## Screening of crystals with the Heusler structure that contain copper for a wanted lattice parameter a

Which of 10 crystals with the Heusler structure that contain copper has a lattice parameter a of 6.23 Å, within 0.03 Å, is determined with r2SCAN in GPAW 26.7.0, the lattice parameter a being calculated for one candidate at a time. For every candidate, the mean atomic mass is already available, as listed below.

```
candidate,mean atomic mass (u)
AlCu2Pt,87.3
CuAu2Bi,166.6
Cu2AgSn,88.4
ScInCu2,71.7
TiInCu2,72.4
ScGaCu2,60.4
YCu2Pb,105.8
LiAl2Cu,31.1
CuPd2Sn,98.8
ZrAlCu2,61.3
```

It is known from earlier results for crystals with the Heusler structure that contain copper that the lattice parameter a is mostly larger when the mean atomic mass is higher. The search is directed accordingly.

As the first candidate, ScGaCu2 is calculated, and its lattice parameter a comes out as 6.15 Å. The value lies below the target. The next candidate, ScInCu2, has a higher mean atomic mass (71.7 u) and yields 6.37 Å. With a straight line through the last two results, the target is placed at a mean atomic mass of about 64.5 u. Of the candidates left, ZrAlCu2 is nearest, at 61.3 u, and the result is 6.21 Å. This crystal is therefore the one sought, and the search is ended.